The aim is to determine the pressure at which the volume per atom of TaNbO4 (Cmmm) reaches 12.01 Å³ to within 0.02 Å³. The question is addressed through calculations with MACE-MPA-0 in MACE. Runs were possible at 0, 2.5, 5 and 10 GPa only, and the discussion below is confined to these settings.

The search begins at 0 GPa, where the result is 12.13 Å³.

At 5 GPa, the calculation gives 11.88 Å³. This setting was selected because the preceding value was too high and because pressure lowers the volume per atom.

A straight line through the last two results reaches the target at about 2.4 GPa. The nearest available setting is 2.5 GPa, which gives 12.00 Å³.

The deviation from the target is within the tolerance. The search is accordingly complete after three runs.